Among 10 crystals that contain gallium, one with a minimum direct gap of 3.322 eV, within 0.090 eV, is sought. The minimum direct gap is calculated for one candidate at a time at the r2SCAN level with the unnamed code. The mean nearest-neighbour distance of each candidate, as known from earlier calculations, is listed in the following table.

```
candidate     structure  mean nearest-neighbour distance (Å)
Al2GaInSbAs3         Cm                               2.4999
AlGa2Sb2As       C222_1                               2.5399
Al5Ga3As4P4          Cm                               2.3651
AlGa2InP4          P3m1                               2.3867
GaSb           wurtzite                               2.6518
Ga2InAs3           Imm2                               2.4806
AlGa2AsP2          Imm2                               2.3760
Ga6AsN5            P31m                               1.9926
MgGa2O4             R3m                               1.9306
AlGaP2S8             C2                               2.0838
```

Among crystals that contain gallium, a smaller minimum direct gap has mostly been found together with a larger mean nearest-neighbour distance in earlier work. The selection is guided accordingly.

The first candidate, AlGaP2S8, yields a minimum direct gap of 2.670 eV. As the result is too low, MgGa2O4 is calculated next, its mean nearest-neighbour distance of 1.9306 Å being smaller. It yields 3.310 eV. With this value, the target of 3.322 eV is reached, and this crystal was taken as the answer after two runs.